## Rh (fcc): adjusting pressure to reach a target density

The aim is to find the pressure at which Rh (fcc) has a density of 12.94 g/cm³, to within 0.03 g/cm³. The runs use WC in Quantum ESPRESSO 7.5. The settings available for the runs are 0, 5, 10 and 15 GPa, and no others.

The search opens with a run at 0 GPa, which gives 12.52 g/cm³. The current value is too low. From physics, pressure raises the density. That points us to 5 GPa, and the run gives 12.73 g/cm³. The linear estimate from the last two runs puts the target near 10.0 GPa. We run at 10 GPa, the closest setting available, and get 12.92 g/cm³. The result matches the target within the tolerance, so we stop here.